Which share of Ba replaced by Sr gives Ba3PbO (Pm-3m) the formation energy I want

Goal: a formation energy of -1.559 eV/atom for Ba3PbO (Pm-3m), within 0.004 eV/atom, by adjusting the share of Ba replaced by Sr. Calculations: r2SCAN, VASP 6.6.1. The only settings available for runs are 0, 33.3, 66.7 and 100 %.

At 66.7 % the result is -1.600 eV/atom.

Too low so far. With only one point the direction is unclear, so the second run is at 0 %, giving -1.560 eV/atom.

That is close enough to -1.559 eV/atom, so I ended the search here.